We search for the strain along [010] under uniaxial stress that brings the mean nearest-neighbour distance of Si6GeSn (Amm2) to 2.396 Å ± 0.001 Å, using r2SCAN in VASP. The accessible settings are limited to -1.6, -0.8, 0, +0.8 and +1.6 %.

The first run, at 0 %, gives 2.394 Å. Because stretching a crystal usually moves its atoms apart, a value that is too low points to +1.6 % as the next setting. That run gives 2.403 Å. With the target bracketed by the runs at 0 % and +1.6 %, the run at +0.8 % gives 2.399 Å. No available setting reaches the target of 2.396 Å within the tolerance. The target lies between the results at the neighbouring settings 0 % and +0.8 %, but neither is close enough. The closest is 0 %, with 2.394 Å. A straight line between the two results reaches 2.396 Å at about +0.32 %.